The biaxial strain in the (001) plane required for the strain normal to the plane of Si2SnC3 (I-4m2) to reach -1.75 %, within a tolerance of 0.20 %, is located by a series of MACE-MPA-0+D3(BJ) runs in MACE. Runs could be performed at -2.4, -1.2, +1.2 and +2.4 % only.

An initial run at -1.2 % yields 1.13 %. The value obtained so far was too high. Since a crystal that is stretched in a plane usually gets thinner across it, the search was moved to +2.4 %, where -2.27 % was obtained. The target is bracketed by the runs at -1.2 % and +2.4 %. An intermediate setting, +1.2 %, gives -1.14 %. No setting meets the tolerance. The neighbouring settings +1.2 % and +2.4 % give results either side of the target of -1.75 %, but neither lies close enough. The nearer is +2.4 %, with -2.27 %, and a straight line between the two results reaches -1.75 % at about +1.8 %.

The runs are summarized below in chronological order.

| strain (%) | normal strain (%) |
|---|---|
| -1.2 | 1.13 |
| 2.4 | -2.27 |
| 1.2 | -1.14 |